### Finding the biaxial strain in the (001) plane that gave Ta (bcc) a set volume per atom

Task: find the biaxial strain in the (001) plane at which the volume per atom of Ta (bcc) reached 18.132 Å³, within 0.008 Å³. Calculations were run with PET-MAD-S 1.6 in UPET 0.3.1. Runs were possible only at -0.5, 0, +0.5 and +1 %.

A first calculation at -0.5 % gave 18.083 Å³. Result too low. Because stretching a crystal usually gives it more volume, the search moved to 0 %, which returned 18.127 Å³. That met the target within the tolerance. The search was closed after two runs.